For MgTe (wurtzite), where does the minimum direct gap hit 2.247 eV, to within 0.020 eV, as we vary the thickness of a film with (10-10) faces? We find out with LDA in GPAW. The starting point is a set of structures relaxed with PBE, a different method from the one behind these results. What we have to work with is a fixed set of settings, namely 4, 8, 12 and 16 Å.

First we try 4 Å. That gives 2.714 eV. The first run lay at the limit of the available settings, and its value is too high. Of the settings left, 8 Å is taken next. The result is 2.339 eV. That moved the right way but not far enough, so we go further, to 12 Å, and get 2.256 eV. That is close enough, and with three runs made the search is finished.